To locate the thickness of a film with (11-20) faces giving an ionisation energy of 6.220 eV (within 0.006 eV) for Na2BrCl (R-3m), a series of LDA calculations was run in GPAW. The grid of settings comprised 4, 8, 11.9 and 15.9 Å only.

The first run, at 4 Å, gave 6.428 eV. Since the result from the extreme setting used first was too high, all remaining candidates lay on one side of it. The run with 8 Å followed and yielded 6.274 eV. Since the previous step was in the correct direction but too small, a run at 11.9 Å, further along, was carried out. It yielded 6.231 eV. The target had not yet been reached, although the last step went the right way, so the next run was made at 15.9 Å, with the result 6.217 eV. The value was within the tolerance, and the search was complete after four runs.